### Tuning the Young's modulus of FeNi3 (Cu3Au type) by share of Ni replaced by Co

Target: Young's modulus of FeNi3 (Cu3Au type) equal to 223 GPa, within 5 GPa. The share of Ni replaced by Co needed is found from PET-OMat-S calculations in UPET. No settings other than 0, 33.3, 66.7 and 100 % can be run.

Run 1, at 66.7 %: 214 GPa.

Below target. To learn the direction, 100 % is tried next: 200 GPa.

A straight line through the last two runs reaches the target at about 45 %. The nearest available setting, 33.3 %, gives 237 GPa.

The target of 223 GPa is bracketed by the results for 33.3 % and 66.7 %, and these settings are neighbours, but both results are outside the tolerance. The search therefore ends without a setting. The closest result is 214 GPa, obtained with 66.7 %. A straight line between the two results gives about 54 %.